I looked for the biaxial strain in its plane at which SnSe2 (single layer) has an ionisation energy of 6.555 eV, allowing 0.030 eV either way, and used HSE06 in VASP 6.6.1 for every run. I took the crystal structures as relaxed with PBEsol and did not relax them again. Runs can be done at -1.5, 0, +1.5 and +3 % and at no other setting.

I started at 0 %, which gave 6.491 eV.

The value is too low, and one run alone does not show the direction. A second run at +1.5 % gave 6.634 eV. No setting met the tolerance. The target of 6.555 eV lies between the results for 0 % and +1.5 %, which are neighbouring settings, but neither result is close enough. The closer of the two is 0 %, at 6.491 eV. A straight line between the two results reaches the target at about +0.7 %.